Searching crystals of three elements for a given elastic constant C13

Target: an elastic constant C13 of 118.50 GPa, within 5.00 GPa. Candidates: 11 crystals of three elements. Method: MACE-MPA-0 in MACE, one calculation at a time.

The table lists the volume per atom of each candidate. The values come from earlier calculations.

| candidate | structure | volume per atom (Å³) |
|---|---|---|
| Zr5As3C2 | R-3m | 17.2 |
| Cu4AsP | P4mm | 13.8 |
| Al2CoPt3 | P4mm | 14.0 |
| Au8SO3 | P-42m | 19.5 |
| Ti2Al3Co | P4mm | 14.8 |
| AlW4C3 | P6_3/mmc | 11.7 |
| BaAu4As2 | R-3m | 22.7 |
| HgPbTe2 | P-4m2 | 43.3 |
| Li6PtPb2 | P-62m | 18.7 |
| HfRhSi | P-62m | 15.9 |
| Al6CuIr | P-6m2 | 15.4 |

Earlier results for crystals of three elements show a trend. Those with a larger volume per atom mostly have a lower elastic constant C13. This guides the choice.

Start with Al6CuIr. Result: 55.00 GPa. The result is below the target. So the next pick is AlW4C3, with a smaller volume per atom of 11.7 Å³. It gives 213.51 GPa. The result is above the target. So the next pick is Ti2Al3Co, with a larger volume per atom of 14.8 Å³. It gives 119.56 GPa. That is close enough to 118.50 GPa. This crystal is the answer.